The aim is to identify which of 14 crystals that contain lead has an elastic constant C13 of 49.03 GPa, to within 1.00 GPa. The elastic constant C13 is calculated with PET-MAD-S 1.6 in UPET 0.3.1, one candidate at a time. For each candidate, the volume per atom has been determined in previous calculations, as summarised in the table below.

| candidate | volume per atom (Å³) |
|---|---|
| CdPbTe2 (P3m1) | 40.87 |
| KPb2PCl2 (P-6m2) | 28.95 |
| ZrPdPb2 (P4/nmm) | 22.53 |
| CdPbP2 (R3m) | 27.18 |
| Ca2PbF6 (P-3m1) | 14.81 |
| Li2HgPbTe4 (I-42m) | 33.65 |
| Ge5PbC6 (P3m1) | 12.94 |
| CdSiPb (P6_3/mmc) | 23.45 |
| SrPbF4 (R-3m) | 16.80 |
| BaW2PbO8 (I-4) | 15.88 |
| PtPb3S8 (R-3m) | 25.24 |
| GePb3 (P-4m2) | 36.63 |
| MgSnPbSe3 (P3m1) | 25.84 |
| CdPb2S3 (P-3m1) | 24.40 |

Earlier results for crystals that contain lead show that those with a larger volume per atom mostly have a lower elastic constant C13. This tendency guides the choice of candidates here.

The calculation for KPb2PCl2, taken first, gives 22.10 GPa. This value is too low, so a crystal with a smaller volume per atom is considered next: Ge5PbC6, whose volume per atom is 12.94 Å³. It gives 55.85 GPa. A linear estimate from the last two results puts the target near a volume per atom of 16.18 Å³. The closest remaining candidate is BaW2PbO8 (15.88 Å³), which yields 48.56 GPa. With this result, the crystal sought has been found, the target of 49.03 GPa having been met after three runs.